# Solution: choosing the biaxial strain in the (0001) plane that gives Mn4CdS5 (R-3m) its wanted maximum atomic spin moment

Question: which biaxial strain in the (0001) plane gives Mn4CdS5 (R-3m) a maximum atomic spin moment of 3.763 μB, within 0.006 μB? It is answered by runs with PBEsol in Quantum ESPRESSO. Results can be obtained for -0.75, 0, +0.75 and +1.5 %, and for no other settings.

A first calculation at 0 % yields 3.809 μB. Since the value is too high and a single run gives no direction, a second run follows at +0.75 %, with 3.848 μB. A straight line through the last two runs reaches the target at about −0.88 %. The nearest available setting is −0.75 %, which gives 3.764 μB. Since this lies within the tolerance of the target value, no further runs are needed.